**Screening of crystals of space group P-42m that contain phosphorus for a target longitudinal speed of sound**

To identify a crystal with a longitudinal speed of sound of 5.0 km/s (tolerance 0.1 km/s) among 8 crystals of space group P-42m that contain phosphorus, PBE calculations were run in VASP 6.6.1 for one candidate at a time. For all candidates, the mean atomic mass had been determined previously. The values are listed below.

```
candidate  mean atomic mass (u)
B4Sb2AsP                  49.08
Al4SbAsP2                 45.82
AlGaIn2P4                 56.28
Al4Sb2AsP                 57.17
Ga4SbAsP2                 67.19
Ga4SbAs2P                 72.68
B4SbAs2P                  43.23
Al4SbAs2P                 51.31
```

For crystals of space group P-42m that contain phosphorus, previous results indicated that a higher mean atomic mass was mostly accompanied by a lower longitudinal speed of sound. This trend was used to choose the next candidate. For AlGaIn2P4, the first crystal calculated, the result was 5.5 km/s. The next candidate, Al4Sb2AsP, was chosen for its higher mean atomic mass of 57.17 u, because the previous value was too high. It gave 5.4 km/s. Since the value exceeded the target, the next candidate had a higher mean atomic mass. This was Ga4SbAsP2 (67.19 u), which gave 5.0 km/s. This matched the target of 5.0 km/s within the tolerance, so this crystal was the one being looked for.